Here the aim was a formation energy of -0.134 eV/atom, within 0.030 eV/atom, among 11 crystals that contain indium. Each candidate was calculated in turn at the PBE level in VASP. For each candidate, the table below lists the mean nearest-neighbour distance from earlier calculations.

| candidate | structure | mean nearest-neighbour distance (Å) |
|---|---|---|
| InAg2BiSb2 | R3m | 2.9571 |
| InAlN2 | Pmc2_1 | 1.9728 |
| Zn2GaIn3O8 | R-3m | 2.0712 |
| AlGaIn6Sb4As4 | Pm | 2.6691 |
| Al4GaIn2N7 | Imm2 | 1.9462 |
| In5As4P | Cm | 2.6418 |
| AlIn4SbAs4 | P1 | 2.6055 |
| GaInAsP | P-4m2 | 2.5028 |
| AlGaIn3Sb5 | P1 | 2.7505 |
| Ga2InSb2As | I-4m2 | 2.6521 |
| LiInS2 | I-42d | 2.4641 |

Earlier results for crystals that contain indium show that those with a larger mean nearest-neighbour distance mostly have a higher formation energy, and this trend guided the choice of candidates.

With In5As4P as the first candidate, the formation energy is -0.238 eV/atom.

Next, AlGaIn3Sb5 was chosen for its larger mean nearest-neighbour distance of 2.7505 Å, since the previous value was too low. It yields -0.131 eV/atom.

With this result within the tolerance, the crystal meets the target of -0.134 eV/atom, and no further candidates were examined.